**Search among films with (11-20) faces for a given surface energy**

12 films with (11-20) faces. Looking for a surface energy of 0.9 J/m² (within 0.1 J/m²). One calculation per candidate, PBEsol in the unnamed plane-wave code. Earlier calculations give the mean nearest-neighbour distance of each candidate. They are listed below.

| candidate | crystal structure | film | mean nearest-neighbour distance (Å) |
|---|---|---|---|
| Hg2SeS(11-20) | P3m1 | 10.6 Å | 2.536 |
| Li4InAg2Bi(11-20) | R3m | 7.0 Å | 2.701 |
| GeSnPb3C3(11-20) | P3m1 | 9.9 Å | 2.274 |
| Mg2CdHgTe4(11-20) | P3m1 | 4.6 Å | 2.728 |
| Mg3ZnO4(11-20) | R-3m | 4.5 Å | 2.033 |
| Li2TaNbO6(11-20) | R-3 | 10.3 Å | 1.888 |
| TaNbN2(11-20) | P-6m2 | 8.9 Å | 2.102 |
| ZnBeS2(11-20) | R3m | 5.4 Å | 2.098 |
| ZnHgTeSe(11-20) | P3m1 | 4.3 Å | 2.481 |
| NiS(11-20) | R3m | 14.1 Å | 2.192 |
| AlGa2InSb4(11-20) | R3m | 8.8 Å | 2.665 |
| Al2TeC(11-20) | R3m | 10.8 Å | 2.101 |

We pick using a trend seen before in films with (11-20) faces. Those with a larger mean nearest-neighbour distance mostly have a lower surface energy. The trend is not assumed beyond films with (11-20) faces.

Run 1 is Hg2SeS(11-20). Its surface energy comes out at 0.2 J/m².

Under target, so smaller mean nearest-neighbour distance next. Candidate GeSnPb3C3(11-20), mean nearest-neighbour distance 2.274 Å. Result: 0.9 J/m².

This is the one. We stop here.